At which pressure does the band gap of AlB5N6 (Amm2) reach 2.07 eV, within 0.03 eV? This is determined by calculations with rev-vdW-DF2 in VASP 6.6.1. No settings other than 0, 1.5, 3, 4.5 and 6 GPa were considered in the calculations.

A first run is made at 0 GPa. It gives 2.27 eV. The extreme setting used first gave too high a value. Consequently, only the settings on one side were left to be tried, and the run with 3 GPa followed, yielding 1.92 eV.

A straight line through the last two runs reaches the target at about 1.7 GPa. The nearest available setting is 1.5 GPa, which gives 2.08 eV. The target 2.07 eV is thereby reached within the tolerance, and no further runs were made.

All runs described above are listed in the table below, in the order in which they were carried out.

```
pressure (GPa)	band gap (eV)
0	2.27
3	1.92
1.5	2.08
```